To answer at which strain along [110] under uniaxial stress the band gap of HfGeO4 (I4_1/a) reaches 3.95 eV within 0.01 eV, runs with PBEsol in VASP 6.6.1 are carried out. Structural relaxation had already been done with PBE, and the calculations use those structures. Within this work, runs are possible at 0, +0.75, +1.5 and +2.25 % and at no other settings.

The first run, at 0 %, gives 3.99 eV. A value that is too high at an end of the range leaves just one direction to go. So the search moves to +1.5 %. This run gives 3.90 eV. A straight line through the last two runs reaches the target at about +0.67 %. The nearest available setting is +0.75 %, and it gives 3.95 eV. The tolerance is satisfied at this point, which concludes the search.